### Selecting from crystals of three elements a crystal of given effective hole mass

There are 11 crystals of three elements to choose from, and the aim is an effective hole mass of 1.08 mₑ, within 0.10 mₑ. Each candidate's effective hole mass is computed separately at the PBEsol level in VASP. Earlier calculations give the band gap of each candidate, as listed in the table below.

```
candidate,structure,band gap (eV)
Sn4Se7S,P1,1.05
Rb4SiO4,P-1,2.72
B5As2P3,C2,1.07
AlAgTe2,P-4m2,0.56
Li2CdCl4,spinel,3.59
Cd5Te3Se2,Cm,0.45
Cs3RbSe6,Cm,0.63
SrCaH4,Pmc2_1,2.83
TiHgO3,Imma,1.28
Al4GaSb5,Cm,0.92
NbAg3S4,P-43m,1.67
```

The choice is guided by earlier results for crystals of three elements, in which the effective hole mass is mostly larger where the band gap is larger.

First in line is Cd5Te3Se2, with a calculated effective hole mass of 0.13 mₑ.

Being too low, the result points towards a larger band gap. The choice falls on TiHgO3 (1.28 eV), which gives 2.05 mₑ.

Joining the last two results by a straight line suggests a band gap near 0.86 eV. Among those left, Al4GaSb5 (0.92 eV) is the nearest and gives 0.15 mₑ.

Of the candidates not yet calculated, B5As2P3, with a band gap of 1.07 eV, lies nearest to the linear estimate of 1.10 eV. It gives 0.27 mₑ.

The results so far, read alongside the rule that has steered the search, suggest that the desired crystal should have a band gap between 1.07 eV and 1.28 eV. No untried candidate lies in this interval, so the search ends here after four runs, the closest result having been 0.27 mₑ, for B5As2P3.